Finding the biaxial strain in the (100) plane that gives Na2BrF (Pmmn) a chosen band gap

For Na2BrF (Pmmn), which biaxial strain in the (100) plane gives a band gap of 3.25 eV? Within 0.01 eV is close enough. Calculations with PBE in VASP will tell. We can only run the calculations at -2.4, -1.6, -0.8 and 0 %.

A first calculation at -2.4 % gives 3.51 eV. Starting at an extreme setting gave a value that was too high. Only one direction is now open. The next run uses -1.6 % and returns 3.42 eV. Fit a straight line to the last two points. It meets the target at about -0.09 %. So the next run is at 0 %, the nearest setting, and gives 3.25 eV. That is close enough to 3.25 eV. The search stops after three runs.